Among 9 crystals of space group Fd-3m that contain oxygen, the task is to find a crystal whose maximum zone-centre phonon frequency without LO shift is 763.49 cm⁻¹ to within 5.00 cm⁻¹. The maximum zone-centre phonon frequency without LO shift is calculated with PBEsol, in the unnamed plane-wave code, candidate by candidate.

Earlier calculations supply the bulk modulus for the candidates, tabulated here.

```
candidate	bulk modulus (GPa)
Sn2As2O7	170.06
Ni3O4	226.15
Si2Sb2O7	221.92
La2Mn2O7	188.51
Hf2Sb2O7	163.20
TiO2	96.14
Sn2Sb2O7	168.21
Lu2Zr2O7	178.61
Ti2Sb2O7	183.38
```

In crystals of space group Fd-3m that contain oxygen, as earlier results show, a lower maximum zone-centre phonon frequency without LO shift mostly accompanies a higher bulk modulus. The search uses this as a guide. A first calculation, for Si2Sb2O7, gives 721.27 cm⁻¹. As the value is below the target, La2Mn2O7 is chosen next for its lower bulk modulus of 188.51 GPa. It yields 601.44 cm⁻¹. The rule of thumb fails for La2Mn2O7, whose result lies further from the target. The bulk modulus is not the only factor. The search goes on. As the value is below the target, Hf2Sb2O7 is chosen next for its lower bulk modulus of 163.20 GPa. It yields 765.00 cm⁻¹. Close enough to 763.49 cm⁻¹, so this crystal is the one looked for.